Screening crystals of space group P-6m2 for a target minimum direct gap

This workflow searches 9 crystals of space group P-6m2 for one whose minimum direct gap equals 0.408 eV to within 0.100 eV, calculating candidates one after another with PBE in SIESTA.

As a starting point, the workflow draws on earlier calculations of the mean nearest-neighbour distance, listed here for every candidate.

\begin{tabular}{lr}
\hline
candidate & mean nearest-neighbour distance (Å) \\
\hline
CaZnO2 & 2.186 \\
Na2SeO & 2.409 \\
NaZnCO3F & 1.655 \\
Sc2AlGaO6 & 1.963 \\
KCdCO3F & 1.791 \\
AlGaIn2O6 & 1.993 \\
Y2AlGaO6 & 1.987 \\
Y2MgSe4 & 2.658 \\
K2Be2SbAs & 2.740 \\
\hline
\end{tabular}

In earlier results for crystals of space group P-6m2, crystals whose mean nearest-neighbour distance is larger mostly have a minimum direct gap that is smaller, which serves as a guide for the selection. The first candidate is NaZnCO3F, whose minimum direct gap comes out as 2.023 eV. This is too high, so the next candidate should have a larger mean nearest-neighbour distance. The choice is Na2SeO, whose mean nearest-neighbour distance is 2.409 Å, and it gives 0.215 eV. Drawing a straight line through the two most recent results places the target near a mean nearest-neighbour distance of 2.329 Å. The nearest remaining crystal is CaZnO2, at 2.186 Å, which yields 1.212 eV. The search ends here without a match. Taken together, the results so far and the rule that guided the search place the wanted crystal at a mean nearest-neighbour distance between 2.186 Å and 2.409 Å, yet none of the untried candidates falls in that range. The closest result came from Na2SeO, at 0.215 eV.